### Finding the biaxial strain in the (001) plane that gives ZnS (rock salt) a chosen volume per atom

Using r2SCAN in VASP, we look for the biaxial strain in the (001) plane at which the volume per atom of ZnS (rock salt) equals 15.959 Å³ to within 0.020 Å³. The choice is limited to -2.4, -1.6, -0.8 and 0 %. Runs at other settings are not possible.

The first run, at 0 %, gives 16.229 Å³.

The result so far is too high, and stretching a crystal usually gives it more volume. On that basis the search continues with -1.6 %, which returns 15.953 Å³.

The result lies within the tolerance, which completes the search after two runs.

If we interpolate between the runs, the setting for exactly 15.959 Å³ comes out at about -1.565 %.